Which of the crystals that contain indium reaches the target band gap

Which of 8 crystals that contain indium reaches a band gap of 2.335 eV within 0.080 eV? We answer this by calculating each candidate in turn with r2SCAN in VASP. We take the crystal structures as relaxed with PBE and do not relax them again.

For every candidate, we know the mean atomic mass in advance, as the table shows.

| candidate | mean atomic mass (u) |
|---|---|
| GaIn3Sb2As2 (R3m) | 100.94 |
| AlInSbN (Cm) | 69.39 |
| Sc2AlInN4 (P3m1) | 35.97 |
| InNiCuSb (P2_1) | 89.70 |
| AlIn5N6 (P3m1) | 57.09 |
| Ga2InSbN4 (P-42m) | 54.01 |
| YInN2 (R-3m) | 57.94 |
| YGaIn2N4 (Cm) | 55.54 |

The search draws on earlier results for crystals that contain indium, in which the band gap is mostly smaller where the mean atomic mass is higher.

For YGaIn2N4, the first candidate, we obtain a band gap of 0.722 eV.

The value falls short, so we move to Sc2AlInN4, with a lower mean atomic mass of 35.97 u. It returns 2.316 eV.

With this result the search finds its crystal and stops after two runs.